Among 13 crystals of space group I-42d, the aim is one with a lattice parameter a of 6.0058 Å, give or take 0.0300 Å. The lattice parameter a is calculated with r2SCAN+D3(BJ) in GPAW 26.7.0 for one candidate after another.

Already on hand for all candidates is the mean atomic mass, given below.

| candidate | mean atomic mass (u) |
|---|---|
| AlCuSe2 | 62.12 |
| LiInTe2 | 94.24 |
| AlAgTe2 | 97.51 |
| Al2GeSe | 51.39 |
| Ga2SiSe | 61.63 |
| Ga2GeSe | 72.76 |
| SiS2 | 30.74 |
| SiSe2 | 62.01 |
| AlCuTe2 | 86.43 |
| GaCuSe2 | 72.80 |
| GeS2 | 45.58 |
| SnS2 | 60.94 |
| LiInS2 | 46.47 |

For crystals of space group I-42d, earlier calculations suggest that the lattice parameter a is mostly larger when the mean atomic mass is higher. The choice of candidates follows that trend.

The search starts with LiInS2, which gives 5.6627 Å.

Below the target, then. Next in line is GaCuSe2, chosen for its higher mean atomic mass of 72.80 u, and it gives 5.5873 Å.

The result for GaCuSe2 moved away from the target, against the rule of thumb, so mean atomic mass is not all that counts. The search goes on. To bring the value up, a crystal with a higher mean atomic mass is chosen: LiInTe2, at 94.24 u. It gives 6.4303 Å.

Going by a straight line through the last two results, the target should sit at a mean atomic mass of about 83.44 u. Next comes AlCuTe2 (86.43 u), giving 6.0054 Å.

That matches the target of 6.0058 Å, so this crystal is the one sought.